I looked for a crystal among 13 crystals that contain tantalum with a formation energy of -2.6681 eV/atom within 0.1000 eV/atom, calculating one candidate at a time with PBE in SIESTA.

Previous calculations provide the volume per atom for all candidates, as follows:

| candidate | structure | volume per atom (Å³) |
|---|---|---|
| TaNb3O8 | Cmmm | 12.023 |
| LaTaN2F2 | Cmc2_1 | 15.027 |
| TaNb5N6 | P-6m2 | 10.766 |
| TaAlCoRu | P4mm | 14.119 |
| Ta3V2C5 | C2/m | 10.502 |
| Ta3Nb | Fm-3m | 18.232 |
| TaAlRu2 | Heusler | 14.841 |
| TiTaNbAl5 | P4/mmm | 16.437 |
| TaMo | CsCl type | 16.849 |
| TaNb3P4 | Cmmm | 16.389 |
| BaTa2O6 | Pbam | 14.262 |
| TaMo2 | CdI2 type | 16.559 |
| TiTaCo2Rh2Ru2 | Pmmm | 13.683 |

The choice of candidates rests on earlier results for crystals that contain tantalum: those with a larger volume per atom mostly have a higher formation energy. I started with Ta3Nb. Its formation energy comes out as 0.0070 eV/atom. The result is above the target, so I took TaNb3O8, with a smaller volume per atom of 12.023 Å³. It gives -2.6651 eV/atom. This crystal is the one being sought, so the search ends after two runs.